**Finding the biaxial strain in the (110) plane at which HfC (rock salt) reaches a target volume per atom**

The volume per atom of HfC (rock salt) should come to 12.62 Å³, within 0.02 Å³. Calculations in SIESTA with optB88-vdW show at which biaxial strain in the (110) plane this happens. Runs are possible only at -1, -0.5, 0, +0.5 and +1 %.

A run at +1 % opens the search with 12.75 Å³. The value so far is too high. Since stretching a crystal usually gives it more volume, the next run uses 0 %. It gives 12.56 Å³. A linear estimate places the target at about +0.32 %. Since +0.5 % is the nearest available setting, the next run uses it and gives 12.66 Å³. The search ends without a match. The target of 12.62 Å³ lies between the results for 0 % and +0.5 %, two neighbouring settings, yet both miss by more than the tolerance. +0.5 % comes closest and gives 12.66 Å³. Linear interpolation puts the target at about +0.30 %.